The following question is considered: at which pressure is an effective electron mass of 3.388 mₑ obtained for TiSiO4 (F-43m), within 0.020 mₑ? It is answered by calculations with WC in ABINIT. The settings open to calculation are restricted to 0, 2, 4 and 6 GPa.

The starting point is 0 GPa, for which 3.610 mₑ is found.

The first run was made at the outermost setting available, and the value it gave lies above the target. Only settings on one side therefore remain, and the next run is made at 4 GPa, which gives 3.377 mₑ.

The tolerance is thereby met, and no further runs are needed.